## Search for a target surface energy among films that contain niobium

Out of 9 films that contain niobium, the search looks for one with a surface energy of 2.21 J/m² ± 0.04 J/m². Each candidate is calculated in turn with r2SCAN+D3(BJ)-ATM in the unnamed code.

For reference, the mean nearest-neighbour distances of the candidates, taken from earlier calculations, are as follows.

```
candidate	crystal structure	film	mean nearest-neighbour distance (Å)
Sc2TaNbO8(010)	Cmmm	10.4 Å	1.971
Nb2AsP(010)	Pc	19.1 Å	2.530
NbS(10-10)	NiAs type	8.5 Å	2.433
TaNbO5(010)	P2_1/m	5.7 Å	1.858
Li2TaNbO6(11-20)	R-3	10.3 Å	1.883
NbGaO4(001)	P2/c	12.4 Å	1.894
YNbO4(010)	C2/c	5.5 Å	1.907
HfTaNbC3(110)	I4mm	9.0 Å	2.160
NbVO5(010)	Cm	7.4 Å	1.727
```

In earlier results for films that contain niobium, the surface energy was mostly higher when the mean nearest-neighbour distance was larger. This tendency is used to select among the candidates.

Calculated first, YNbO4(010) has a surface energy of 1.43 J/m².

Too low, so the search moves to a larger mean nearest-neighbour distance. NbS(10-10), with 2.433 Å, gives 1.24 J/m².

The result for NbS(10-10) moved away from the target, contrary to the rule of thumb. The mean nearest-neighbour distance therefore does not determine the outcome alone. Since the result is below target, Nb2AsP(010) is chosen for its larger mean nearest-neighbour distance of 2.530 Å. It gives 2.23 J/m².

As the result falls within the tolerance, this crystal is the one the search was for.